### Finding the right pressure for a chosen lattice parameter b in Sn2CO6 (C222)

We look for the pressure that gives Sn2CO6 (C222) a lattice parameter b of 9.06 Å, within 0.01 Å. Each run is a PET-OMat-S calculation in UPET. Runs were possible at a fixed set of settings only. These were 0, 3, 6 and 12 GPa.

The first run is at 0 GPa. It gives 9.13 Å. The current value is too high. Here the physics helps, since pressure usually shortens the lattice parameters. The next setting is therefore 3 GPa. It gives 9.06 Å. That is within the tolerance, and the search ends.